### Finding a crystal with a chosen ionisation energy among films that contain arsenic

Which of 10 films that contain arsenic has an ionisation energy of 5.257 eV, within 0.070 eV? We calculate the ionisation energy one candidate at a time with r2SCAN in GPAW.

The band gap of each candidate is known from earlier calculations and is listed in the following table.

```
candidate	crystal structure	film	band gap (eV)
CsAsF6(11-20)	R-3	3.7 Å	6.720
BaCdAsF(100)	P4/nmm	6.6 Å	0.888
In3AsPN(010)	Cm	6.1 Å	0.956
AlInAs2(11-20)	R3m	6.3 Å	0.750
Al2InSbAs2(100)	Imm2	10.5 Å	0.893
Al2InAs3(11-20)	P3m1	8.2 Å	1.532
Al7Sb2As5(110)	–	14 Å, Sb at the surface	0.638
CdGeAs2(110)	I-42d	8.6 Å	0.815
Sr2Au2AsP(11-20)	P-6m2	11.0 Å	0.204
Al3As2P(100)	I-4m2	10.0 Å	1.203
```

Since earlier results for films that contain arsenic show a larger band gap mostly accompanying a higher ionisation energy, the search among them relied on this tendency.

We begin with Al7Sb2As5(110), which gives 4.989 eV. With the result too low, the search moves to In3AsPN(010), whose band gap of 0.956 eV is larger, and obtains 5.247 eV. That places it within the tolerance, and the search concludes after two runs.